## A worked search: ionisation energy across films with (100) faces that contain germanium

In this example we search 11 films with (100) faces that contain germanium for one with an ionisation energy of 4.996 eV, within 0.100 eV. Each candidate's ionisation energy is calculated in turn with LDA in VASP.

From earlier calculations we already know the band gap of each candidate:

| candidate | crystal structure | film | band gap (eV) |
|---|---|---|---|
| Si2Ge2SnC(100) | Imm2 | 3.8 Å | 0.82 |
| SiGeO4(100) | Pmn2_1 | 8.3 Å | 1.27 |
| Si2GeC(100) | Pmn2_1 | 10.1 Å | 0.28 |
| SiGeN2O(100) | P2_1 | 14.3 Å | 3.13 |
| SiGe(100) | Pmma | 9.9 Å, H-capped | 0.95 |
| GeO2(100) | rutile | 8.8 Å | 2.34 |
| Ti2Ni2SiGe(100) | Pmn2_1 | 3.6 Å | 0.15 |
| HfGeO4(100) | Cmmm | 12.9 Å | 1.27 |
| Sc2GeTe2Se2(100) | Imm2 | 8.3 Å | 0.34 |
| MgGeN2(100) | Pna2_1 | 8.2 Å | 1.38 |
| Si3Ge(100) | C2/m | 6.3 Å, H-capped | 1.27 |

A helpful pattern from earlier results on films with (100) faces that contain germanium is that a larger band gap usually comes with a higher ionisation energy. We follow it when choosing.

We begin with Ti2Ni2SiGe(100), which gives an ionisation energy of 4.743 eV.

The result is below the target, so the next candidate should have a larger band gap. We choose Si2GeC(100), with 0.28 eV, and get 5.070 eV.

We have found it: Si2GeC(100) gives 5.070 eV after two runs.